### Finding a crystal with a set elastic constant C33 among crystals that contain germanium

This section searches 13 crystals that contain germanium for an elastic constant C33 of 174 GPa, within 10 GPa. Each candidate is calculated in turn with PET-OMat-S in UPET 0.3.1.

The mean nearest-neighbour distance of each candidate is known from earlier calculations. The table lists these values.

| candidate | mean nearest-neighbour distance (Å) |
|---|---|
| ZnAgAuGeTe4 (I-4) | 2.7024 |
| Ge7C5 (R3) | 1.8638 |
| Zr3Ta3NiGe2 (P-62m) | 2.6926 |
| Co3RuSi3Ge (R3) | 2.3438 |
| Si3Ge3N8 (R3) | 1.7743 |
| Si4Ge5Pb2C (P3m1) | 2.3756 |
| Pd3Ge2 (P-6m2) | 2.5821 |
| SiGeSn3 (R3m) | 2.6319 |
| Ni3Ir3Si2Ge (P-6) | 2.3503 |
| LaCoAgGe2 (I-4m2) | 2.6902 |
| Zn2AuIrGe2 (R3m) | 2.5595 |
| Fe4Si3Ge (R3) | 2.2879 |
| TaNiGe (P6_3mc) | 2.4877 |

The choice of candidates is guided by earlier results. For crystals that contain germanium, those with a larger mean nearest-neighbour distance mostly have a lower elastic constant C33. The first candidate is TaNiGe. Its elastic constant C33 comes out as 283 GPa. The value is above the target. The next candidate should have a larger mean nearest-neighbour distance. ZnAgAuGeTe4 has 2.7024 Å, and it gives 52 GPa. The last two results define a straight line. It reaches the target at a mean nearest-neighbour distance of about 2.5890 Å. Pd3Ge2 is nearest among those left, at 2.5821 Å, and it gives 172 GPa. This value is close enough to the target. No further crystal is checked.